A target band gap sought across crystals of space group P6_3mc

The question considered is which of 13 crystals of space group P6_3mc reaches a band gap of 1.142 eV, with a tolerance of 0.200 eV. The band gap is computed candidate by candidate, with HSE06@PBE in GPAW. The geometries used here were obtained from an earlier relaxation with r2SCAN. The candidates and their known mean atomic mass are as follows.

| candidate | mean atomic mass (u) |
|---|---|
| MgS | 28.18 |
| SiGeO4 | 27.45 |
| Si2SnC3 | 35.15 |
| Cd2SeS | 83.96 |
| MgZn2O3 | 33.84 |
| SrGeO3 | 41.65 |
| K6ZnS4 | 38.93 |
| KSnP | 62.93 |
| CdZnS2 | 60.48 |
| Ba3GaPO7 | 52.06 |
| ZnPbSeS | 95.90 |
| CdS | 72.23 |
| SiGe | 50.36 |

Among crystals of space group P6_3mc, a higher mean atomic mass has mostly gone with a smaller band gap in earlier results, and the search uses this as a guide.

Calculated first, CdZnS2 has a band gap of 2.345 eV. To bring the result down, a crystal with a higher mean atomic mass is chosen, namely Cd2SeS at 83.96 u, and it yields 1.526 eV. On a straight line through the last two points, the target corresponds to a mean atomic mass of approximately 94.97 u. The nearest remaining crystal, ZnPbSeS (95.90 u), gives 1.235 eV. As the result falls within the tolerance, this crystal is the one the search was for.